The task: among 11 crystals that contain titanium, find one with a maximum zone-centre phonon frequency without LO shift of 410.03 cm⁻¹, within 20.00 cm⁻¹. Each candidate is calculated in turn with SevenNet-0 in SevenNet.

The mean atomic mass of each candidate is already known:

| candidate | structure | mean atomic mass (u) |
|---|---|---|
| Gd2TiN3 | Immm | 67.4 |
| TiN | zinc blende | 30.9 |
| TiCu3 | Cu3Au type | 59.6 |
| LaTiAl2O6 | P-3m1 | 33.7 |
| TiCu2Au | F-43m | 93.0 |
| BaSr2Ti3O9 | P-3m1 | 40.0 |
| Ti2Ta2NbIr5 | P4/mmm | 151.2 |
| Ti2GeO6 | C222 | 29.4 |
| BaCaTiSnO6 | I-4 | 44.0 |
| CsTiSeO | Pmm2 | 68.9 |
| TiTaNbN3 | Amm2 | 60.6 |

Among crystals that contain titanium, a higher mean atomic mass mostly goes with a lower maximum zone-centre phonon frequency without LO shift. Earlier results show this. We use it to pick the next candidate.

The search begins with BaCaTiSnO6. It gives 746.98 cm⁻¹.

The value is above the target. Next is TiCu2Au, with a higher mean atomic mass of 93.0 u. It gives 167.74 cm⁻¹.

Linear estimate: mean atomic mass near 72.5 u. Of the remaining crystals, CsTiSeO is closest (68.9 u). The calculation gives 412.46 cm⁻¹.

This is within the tolerance. It is the crystal we were looking for.